### Screening crystals that contain silver for a chosen density of states near the Fermi level

Which of 12 crystals that contain silver has a density of states near the Fermi level of 0.71 states/eV per atom, within 0.02 states/eV per atom? I calculated the density of states near the Fermi level with PBEsol in Elk 10.4.9, one candidate at a time. All calculations start from structures that I relaxed earlier with r2SCAN.

For all candidates, the mean atomic mass was known beforehand. It is listed here.

```
candidate   structure  mean atomic mass (u)
AgAu2Sn         P-6m2                 155.1
Al2NiAg       Heusler                  55.1
CuAg3      Cu3Au type                  96.8
HfGa2Ag        P4/mmm                 106.5
InAg           P4/mmm                 111.3
AgAuSn            R3m                 141.2
ZnAg        CsCl type                  86.6
AgW         CsCl type                 145.9
SrAg2Si2       I4/mmm                  71.9
CuAg           P4/mmm                  85.7
InAg             C2/m                 111.3
AgW2             Fmmm                 158.5
```

I relied on a trend seen in earlier results for crystals that contain silver: where the mean atomic mass is higher, the density of states near the Fermi level is mostly higher as well.

My first calculation was for AgAuSn. The result is 0.33 states/eV per atom. The result lies below the target, so the next candidate was AgW2, with a higher mean atomic mass of 158.5 u. Its result is 0.72 states/eV per atom. I therefore take this crystal as the answer to the search, after two runs in total.